Adjustment of the density of Al2Ni (I4/mmm) through the biaxial strain in the (001) plane

Calculations with RPBE, performed in SIESTA 5.4.2, are used to find the biaxial strain in the (001) plane that brings the density of Al2Ni (I4/mmm) to 4.632 g/cm³ within 0.005 g/cm³. The settings accessible to the calculations are restricted to -1, -0.5, 0, +0.5 and +1 %.

A first run at 0 % gives 4.587 g/cm³. Because stretching a crystal usually lowers its density, and the current value is too low, the search was moved to -0.5 %. There, 4.610 g/cm³ was obtained.

The straight line through the two latest values crosses the target at roughly -0.98 %. Accordingly, -1 % is chosen as the nearest available setting, and 4.629 g/cm³ is obtained. Since the deviation from 4.632 g/cm³ is within the tolerance, this setting was accepted and the search was terminated after three runs.